The aim is to find, among 15 films with (11-20) faces, a crystal whose surface energy is 1.20 J/m² to within 0.07 J/m². Each candidate is calculated in turn with PBE using VASP. Earlier calculations already give the mean nearest-neighbour distance for every candidate, as listed here:

```
candidate,crystal structure,film,mean nearest-neighbour distance (Å)
HfNbN2(11-20),P-6m2,6.1 Å,2.099
Al2Ga3As4P(11-20),R3m,8.1 Å,2.432
MgCdS2(11-20),P3m1,4.1 Å,2.409
GaInSb2(11-20),R3m,9.1 Å,2.731
ScAl2InN4(11-20),R-3m,6.2 Å,1.956
GaAlSb2(11-20),P3m1,4.4 Å,2.642
Pt2Si3(11-20),P6_3/mmc,3.9 Å,2.373
La2LuYO6(11-20),P3m1,5.7 Å,2.187
Al3In2Sb4As(11-20),R3m,8.9 Å,2.668
NiCu(11-20),R-3m,7.5 Å,2.432
CdSnBiP(11-20),R3m,6.7 Å,2.628
AgPt(11-20),WC type,7.0 Å,2.703
ScAlN2(11-20),P3m1,10.0 Å,1.915
RhAgO2(11-20),R-3m,6.2 Å,2.034
FeNi(11-20),WC type,5.0 Å,2.427
```

The choice of candidates is guided by earlier results for films with (11-20) faces, in which a larger mean nearest-neighbour distance has mostly gone together with a lower surface energy. The search begins with GaAlSb2(11-20), for which the surface energy is 0.39 J/m². That is too low, so the next candidate should have a mean nearest-neighbour distance that is smaller: Pt2Si3(11-20), with 2.373 Å. It gives 1.15 J/m². This is the crystal we were looking for, so the search stops here.